Finding the share of P replaced by Sb that gives GaInP2 (R3m) a chosen longitudinal speed of sound

At which share of P replaced by Sb does the longitudinal speed of sound of GaInP2 (R3m) reach 3.430 km/s, within 0.090 km/s? Calculations with SevenNet-l3i5 in SevenNet answer this. The available settings are limited to 0, 50, 75 and 100 %.

At 50 %, the first calculation gives 3.939 km/s. The value is too high. A single run gives no direction, so the next try is at 100 %. The result is 3.106 km/s. Joined by a straight line, the last two runs reach the target at about 81 %. So the next run is at 75 %, the nearest setting available. It gives 3.410 km/s. This lies within the tolerance. The search ends after three runs.